We wish to know the pressure at which the lattice parameter a of ZrSnSe4 (Cmmm) comes to 8.77 Å, give or take 0.01 Å. Calculations with PBEsol, carried out in VASP 6.6.1, will settle the question. We are restricted to the settings 0, 1.5, 3, 4.5 and 6 GPa, since runs are possible at these and at no others.

The first run, at 3 GPa, gives 8.82 Å. It is known that pressure usually shortens the lattice parameters. With the present result too high, that points us towards 6 GPa, and the calculation there gives 8.72 Å. Drawing a straight line through the two most recent results, we expect the target near 4.5 GPa. We therefore run at 4.5 GPa, the closest setting to hand, and obtain 8.77 Å. The value is now close enough to 8.77 Å, and no further runs are needed.